### Which pressure gives Co2CuAg3 (P2/m) the volume per atom we want

Goal: find the pressure at which the volume per atom of Co2CuAg3 (P2/m) is 13.492 Å³, give or take 0.020 Å³. The calculations are done with PBEsol in VASP 6.6.1. Runs can only be done at the following settings: 0, 1.5, 3 and 4.5 GPa.

The first run, at 0 GPa, gives 13.890 Å³. Given that pressure lowers the volume per atom, and with the last value too high, the search moves on to 1.5 GPa. That run gives 13.745 Å³. Drawing a straight line through the last two results puts the target near 4.1 GPa. We run the closest setting, 4.5 GPa, and get 13.481 Å³. This falls inside the tolerance, so the search is finished.